Calculations with PET-MAD-S 1.6 in UPET 0.3.1 were made one candidate at a time to find which of 9 crystals of three elements had a density of 4.66 g/cm³, with a tolerance of 0.20 g/cm³. The values of the mean atomic mass, known in advance for each candidate, are collected below.

```
candidate              mean atomic mass (u)
CaZnCu4 (Cmmm)                        59.94
Ca3GeO (Pm-3m)                        41.77
TiSnO4 (Pnc2)                         38.43
Rb3SiH7 (P4/mbm)                      26.50
PdPtSi2 (P2_1/m)                      89.42
NaScSn (half-Heusler)                 62.22
Zr2ZnPd (Heusler)                     88.56
LaPd2As2 (I4/mmm)                    100.32
AlGaO3 (R3c)                          28.94
```

For crystals of three elements, earlier work had found that the density tended to be higher when the mean atomic mass was higher. This served as a guide in choosing candidates. A first calculation, for Rb3SiH7, gave a density of 2.79 g/cm³. Too low a value led to Ca3GeO, whose mean atomic mass of 41.77 u was higher. The calculation gave 3.33 g/cm³. As the value was below the target, CaZnCu4 was calculated next, having a higher mean atomic mass, 59.94 u. It gave 6.58 g/cm³. The search ended without a match. Taken together with the rule that had guided it, the results indicated that the desired crystal would have its mean atomic mass between 41.77 u and 59.94 u, yet none of the candidates still untried fell within that range. The nearest value obtained was that of Ca3GeO, at 3.33 g/cm³.